The problem is to find which of 13 crystals of three elements has a maximum zone-centre phonon frequency without LO shift of 455.15 cm⁻¹, within 10.00 cm⁻¹. The maximum zone-centre phonon frequency without LO shift is calculated with PET-OMat-S in UPET 0.3.1, for one candidate at a time. Earlier calculations provide the mean nearest-neighbour distance for every candidate. These values are collected below.

\begin{tabular}{lr}
\hline
candidate & mean nearest-neighbour distance (Å) \\
\hline
NiPt5Si3 (Amm2) & 2.40 \\
Al10CuW (R-3) & 2.74 \\
Ta2WSi6 (C222) & 2.56 \\
Mg6AgSb (Amm2) & 2.96 \\
TiVGe2 (Cmmm) & 2.57 \\
Al4Sb3N (P-43m) & 2.26 \\
HfTa5C6 (P-3m1) & 2.24 \\
CuAgPd2 (C2/m) & 2.70 \\
LiSbS2 (Pmmm) & 2.49 \\
TiPdSi2 (P2\_1/m) & 2.44 \\
Mn2AlSb (P2\_1) & 2.56 \\
TiAlMo (P3m1) & 2.80 \\
AlIn3N4 (Cm) & 2.04 \\
\hline
\end{tabular}

The choice is guided by a tendency seen in earlier results for crystals of three elements: a larger mean nearest-neighbour distance mostly goes with a lower maximum zone-centre phonon frequency without LO shift.

The search starts at Mg6AgSb, whose calculated maximum zone-centre phonon frequency without LO shift is 258.53 cm⁻¹. Since the value is too low, the next candidate should have a smaller mean nearest-neighbour distance. We choose TiVGe2 (2.57 Å), which gives 300.74 cm⁻¹. The result falls short of the target. We therefore turn to Al4Sb3N, whose mean nearest-neighbour distance is smaller at 2.26 Å, and obtain 451.56 cm⁻¹. The value is within the tolerance of the target, and this crystal is the one sought.